Exercise: search 13 crystals of space group R-3 that contain oxygen for a band gap of 4.840 eV. The tolerance is 0.100 eV. We calculate one candidate at a time with optB88-vdW in VASP 6.6.1. All crystal structures had been optimized with PBEsol before the calculations. The table below gives the known mean atomic mass of every candidate.

| candidate | mean atomic mass (u) |
|---|---|
| MgSnO3 | 38 |
| HfCdB2O6 | 41 |
| Sc2O3 | 28 |
| ScGaO3 | 33 |
| Li8ZrO6 | 16 |
| Ga2O3 | 37 |
| Al3GaO6 | 25 |
| CdSnO3 | 56 |
| BaZrB2O6 | 35 |
| ZnSnO3 | 46 |
| Li2TaNbO6 | 38 |
| CaSnO3 | 41 |
| ScGa3O6 | 35 |

For crystals of space group R-3 that contain oxygen, earlier results link the mean atomic mass to the band gap. A higher mean atomic mass mostly comes with a smaller band gap. The search follows this trend.

Step 1: calculate ScGa3O6. The result is 3.546 eV.

This is too low. So we choose a crystal with a lower mean atomic mass: Sc2O3, with 28 u. It gives 4.160 eV.

We draw a straight line through the last two results. It reaches the target near a mean atomic mass of 20 u. The closest candidate left is Li8ZrO6 (16 u), which gives 5.070 eV.

Too high. Next comes Al3GaO6, with a higher mean atomic mass of 25 u. It yields 4.846 eV.

This lies within the tolerance. The search therefore stops at this crystal.